Which of the crystals that contain gallium has the wanted band gap

Candidates: 15 crystals that contain gallium. Wanted: a band gap of 4.46 eV, tolerance 0.20 eV. The band gap is computed candidate by candidate with HSEsol in VASP. Geometry relaxation was done separately, using PBEsol. Known mean atomic mass of each candidate:

| candidate | structure | mean atomic mass (u) |
|---|---|---|
| ScAl2GaN4 | Pm | 28.08 |
| ScGaN2 | P-4m2 | 35.67 |
| Ga2InN3 | P-3m1 | 49.38 |
| GaIn2AsP2 | Imm2 | 72.71 |
| GaCuO2 | R-3m | 41.32 |
| GaIn3Sb3As | Pmm2 | 106.80 |
| Ga3InP4 | P-43m | 55.99 |
| LuGaO3 | R-3 | 58.54 |
| GaIn3Sb4 | P-43m | 112.65 |
| GaSb2As3 | P3m1 | 89.67 |
| Ga2O3 | P-3m1 | 37.49 |
| Sc2GaInO6 | Cm | 37.04 |
| GaIn2BN4 | Pm | 45.78 |
| MgScGaC2 | P-4m2 | 32.60 |
| GaP | WC type | 50.35 |

For crystals that contain gallium, earlier results link mean atomic mass and band gap. A higher mean atomic mass mostly means a smaller band gap. The next candidate is chosen on that basis.

Candidate 1 is MgScGaC2. The calculated band gap is 1.25 eV.

The value is too low, so the search moves to a lower mean atomic mass. ScAl2GaN4 has 28.08 u, and its result is 4.48 eV.

The target was 4.46 eV. This crystal meets it. No further candidates are needed.